Calculations with LDA in CP2K 2026.2 serve to determine the biaxial strain in the (0001) plane at which GaAlP2 (R3m) reaches a density of 3.250 g/cm³, within 0.009 g/cm³. Calculations can be carried out only at the following settings: 0, +1.2, +2.4 and +3.6 %.

Starting at 0 %, the result is 3.315 g/cm³. Because stretching a crystal usually lowers its density, a value that is too high indicates which side to search next. The choice is +1.2 %, giving 3.256 g/cm³. This is within the tolerance of the target, and the search ends.